Calculations with PBEsol in VASP are used to find at which pressure the lattice thermal conductivity at 300 K of ZnO (wurtzite) comes to 43.71 W/(m K), within 0.30 W/(m K). Runs could be performed at 0, 2, 4, 6 and 8 GPa and at no other settings.

To begin with, a run at 0 GPa gives 46.75 W/(m K). With the first run placed at the extreme end of the range and its result too high, the search could only move in one direction. 2 GPa was therefore tried next, giving 46.55 W/(m K). Going further in the same direction, a run at 6 GPa gives 43.74 W/(m K). The result falls within the tolerance, which concluded the search.